For Ti4Al3Ga (Pmmm), the question was at which share of Ti replaced by Zr its lattice parameter a would equal 2.938 Å, to within 0.010 Å. Runs with MACE-MPA-0 in MACE were made to answer it. Runs were possible at 0, 25, 50, 75 and 100 % and at no intermediate or further settings.

The search began at 25 %, which gave 2.875 Å.

The value lay below the target, but one run did not indicate the direction of change. A second run at 75 % gave 3.000 Å.

A straight line through the last two runs reached the target at about 50 %. The nearest available setting was 50 %, which gave 2.938 Å.

This met the target within the tolerance, which concluded the search.